## Matching a target formation energy among crystals of space group Amm2 that contain carbon

The formation energy of 9 crystals of space group Amm2 that contain carbon is not yet known. One with 0.18 eV/atom, within 0.04 eV/atom, is wanted. They are calculated one at a time with MACE-MPA-0 in MACE 0.3.16. The table below gives the volume per atom of each candidate, taken from earlier calculations.

```
candidate,volume per atom (Å³)
Si12GeSnC10,12.1
Ge3Sn4C,25.8
Ge3Pb4C,28.4
TaCr2CN2,9.2
TaW2CN2,10.3
Ta2Nb3C2N3,11.2
CrW2As2C,14.0
Ge3SnPb3C,27.6
TaMo2CN2,10.3
```

Among crystals of space group Amm2 that contain carbon, those with a larger volume per atom mostly have a higher formation energy. Earlier results show this. The search uses it. The first calculation, for Ge3Pb4C, gives 0.59 eV/atom. This is above the target. A candidate with a smaller volume per atom is needed, and Ge3Sn4C (25.8 Å³) is chosen. It gives 0.29 eV/atom. The value is too high. So the next pick is CrW2As2C, whose volume per atom is smaller, at 14.0 Å³. It gives 0.19 eV/atom. This is the crystal sought. The search took three runs.